**Screening films that contain tantalum by density of states near the Fermi level**

The question was which of 12 films that contain tantalum reaches a density of states near the Fermi level of 1.08 states/eV per atom within 0.03 states/eV per atom, and we answered it by calculating one candidate at a time with r2SCAN in the unnamed plane-wave code.

The mean nearest-neighbour distance of every candidate is available from earlier calculations and is collected here.

```
candidate        crystal structure                     film  mean nearest-neighbour distance (Å)
TaNb2P3(11-20)               P-6m2                   10.0 Å                               2.4937
Ta2CS(11-20)                  R-3m                   11.3 Å                               2.2559
Ta3WMo2(010)                  Amm2                    6.4 Å                               2.5723
TaNbRu2(110)                P4/mmm                    4.3 Å                               2.6113
TiTaSi2(100)                     –  10 Å, Ti at the surface                               2.5710
TiTaSi2Ge2(100)                 C2                    4.2 Å                               2.5217
ZrTa2N3(10-10)               P-62m                   18.3 Å                               2.1063
Ta2C(10-10)              CdI2 type                    8.0 Å                               2.1433
YTaC2(10-10)                  R-3m                    5.6 Å                               2.0983
TiTaCN(11-20)                  R3m                    4.6 Å                               2.0884
Ta2AsP(11-20)                P-6m2                    8.3 Å                               2.5101
Ta2NbW5(100)                I4/mmm                    4.5 Å                               2.6383
```

The choice is guided by earlier results for films that contain tantalum, in which a larger mean nearest-neighbour distance mostly came with a higher density of states near the Fermi level. The first candidate is ZrTa2N3(10-10), whose density of states near the Fermi level comes out as 0.33 states/eV per atom. As this falls short of the target, we moved to Ta2NbW5(100), a crystal with a larger mean nearest-neighbour distance (2.6383 Å), which gives 1.18 states/eV per atom. A linear estimate from the last two results points to a mean nearest-neighbour distance of about 2.5757 Å. Among those left, Ta3WMo2(010) (2.5723 Å) is closest, with a result of 1.10 states/eV per atom. That is close enough to the target, 1.08 states/eV per atom, and the search ends with this crystal after three runs.